In this exercise, the strain along [100] under uniaxial stress is varied until the transverse strain of Cu5AgSn2 (Pm) equals 0.285 % within 0.050 %. The values are calculated with PET-OMAD-S using UPET. Calculations are available only at the following settings: -1.5, -0.75, +0.75 and +1.5 %.

The first run, at -1.5 %, gives 0.553 %. We know from physics that a crystal that is stretched in one direction usually shrinks across it. With the present value too high, the appropriate next setting is +0.75 %, and the calculation there gives -0.261 %. From a linear estimate based on the last two runs, the target should be reached at about -0.76 %. The run at -0.75 %, the nearest possible setting, gives 0.274 %. This lies within the tolerance of the target, and the search ends here after three runs.